# WSi2 (P6_222): finding the strain along [0001] under uniaxial stress that gives the wanted band gap

Using M06-2X in VASP, I searched for the strain along [0001] under uniaxial stress at which WSi2 (P6_222) has a band gap of 2.615 eV, to within 0.004 eV. The crystal structures were relaxed beforehand with r2SCAN, not with the method used here. The available runs cover -1, 0, +1 and +2 % and nothing in between.

I start at 0 % and get 2.582 eV. The value is too low. With a single run I cannot tell the direction, so I make a second run at +1 %, which gives 2.616 eV. With 2.616 eV at +1 %, the target is met after two runs.